For ZnSnTe2 (R-3m), we look for the pressure at which the Fermi velocity comes to 8.37 ×10⁵ m/s, within 0.05 ×10⁵ m/s. Each run is a calculation with PBEsol in GPAW 26.7.0. Calculations are available only at the following settings: 0, 1, 2, 3 and 4 GPa.

We start at 1 GPa and obtain 8.16 ×10⁵ m/s. This lies below the target. To learn which way the value moves, we add a run at 2 GPa, and it gives 8.40 ×10⁵ m/s.

So the answer is 2 GPa, where the value is 8.40 ×10⁵ m/s. The search needed two runs. For exactly 8.37 ×10⁵ m/s, interpolation between the runs gives about 1.87 GPa.